At which thickness of a film with (101) faces does MnAl (P4/mmm) attain a net spin moment per atom of 1.900 μB within 0.005 μB? I address this question with HISS in the unnamed code. All structures were relaxed with PBEsol prior to the calculations reported here. For this question I was limited to 6.4, 8.5, 10.7 and 12.8 Å.

A first calculation at 10.7 Å results in 1.862 μB. This is too low, and a single run does not show which direction to take, so I run a second calculation at 12.8 Å. It gives 1.802 μB.

The last step went in the wrong direction, so I turn to 8.5 Å, on the other side. This gives 1.866 μB. The last step helped but did not go far enough. A run further on, at 6.4 Å, yields 1.897 μB. This matches the target of 1.900 μB within the tolerance, so I stopped the search after four runs.